### Finding the biaxial strain in the (001) plane that gives PbTiO3 (P4mm) a chosen maximum zone-centre phonon frequency without LO shift

At which biaxial strain in the (001) plane does the maximum zone-centre phonon frequency without LO shift of PbTiO3 (P4mm) come to 675.98 cm⁻¹, within 4.00 cm⁻¹? We determine this with PET-MAD-S 1.6 in UPET. The available settings are -1.6, -0.8, 0, +0.8 and +1.6 %, and no others.

At 0 %, the first run yields 703.32 cm⁻¹. Since the result is too high and one run does not fix the direction, a second run follows at -1.6 %. It gives 733.13 cm⁻¹. A straight line through the two latest results crosses the target near +1.47 %. We therefore calculate at +1.6 %, the nearest setting, and get 666.03 cm⁻¹. A linear estimate from the last two runs places the target near +1.13 %. We run at +0.8 %, the closest setting available, and obtain 686.94 cm⁻¹. Neither +0.8 % nor +1.6 % gives a result within the tolerance, although the target of 675.98 cm⁻¹ lies between them and no setting exists in between. The nearest result belongs to +1.6 %, with 666.03 cm⁻¹, and a straight line through both results meets the target at approximately +1.22 %.